For Nb2Co7 (C2/m), the maximum atomic spin moment should be 0.855 μB, within 0.010 μB. Which pressure gives this? PBEsol calculations in VASP are used to find out. Runs are possible only at 0, 5, 10 and 15 GPa.

Start at 0 GPa. The result is 0.928 μB.
Run one used an end setting and came out too high. That leaves settings on one side only. Next is 10 GPa, which gives 0.764 μB.
Draw a straight line through the last two results. It meets the target near 4.5 GPa. So the next run is at 5 GPa, which gives 0.852 μB.
That is close enough. The search took three runs.